## Picking one of the crystals of space group P4/mmm by its bulk modulus

Our task is to find a crystal. It should have a bulk modulus of 86.24 GPa, within 7.00 GPa. The candidates are 11 crystals of space group P4/mmm, and we calculate them one by one with PBEsol in VASP 6.6.1. Earlier calculations give the volume per atom of each candidate. The table below lists these values.

| candidate | volume per atom (Å³) |
|---|---|
| LaYSe2 | 25.29 |
| CaPbBi2 | 29.49 |
| Sn2SbAs | 25.88 |
| FePt | 13.32 |
| Y2BiAs | 27.13 |
| CoPtSi2 | 12.26 |
| K2ICl | 37.67 |
| YScAl2O6 | 9.68 |
| Sr2SiGeO6 | 10.39 |
| InBi | 28.62 |
| LaYAl2O6 | 10.33 |

We can use earlier results for crystals of space group P4/mmm. In these, a larger volume per atom usually comes with a lower bulk modulus. So the volume per atom helps us choose.

Our first choice is Sn2SbAs. For it we obtain 65.42 GPa. The result is below what we want. We turn to LaYSe2, which has a smaller volume per atom of 25.29 Å³. Its calculation gives 81.64 GPa. This is the crystal we were looking for. The search stops here.